I look for the pressure at which the lattice parameter a of ScAlGa2N4 (P-42m) comes to 4.4939 Å, within 0.0050 Å, using PBEsol in VASP. Runs were possible only at 0, 4, 8, 12 and 16 GPa, so the answer is limited to these settings.

I start at 0 GPa, which gives 4.5793 Å. So far the result is too high, and pressure usually shortens the lattice parameters. I therefore tried 8 GPa next and got 4.5197 Å. A linear estimate from the last two runs puts the target near 11.5 GPa, so I run at 12 GPa, the closest available setting. It gives 4.4939 Å. That is close enough to the target of 4.4939 Å, and the search ends here.